Calculations with PBE in CP2K were used to find the biaxial strain in the (10-10) plane at which the band gap of Ge3N4 (P31c) is 2.40 eV, within 0.02 eV. Structures were not relaxed at this level but taken from a PBEsol relaxation. Only -2, -1, 0, +1 and +2 % can be run, and nothing in between.

I began at 0 % and got 2.33 eV.
The value is below target. To find the direction, a second run at +1 % gives 2.22 eV.
A straight-line estimate through the last two runs gives about -0.6 %. Running the nearest setting, -1 %, yields 2.41 eV.
This meets the target within the tolerance. Total: three runs.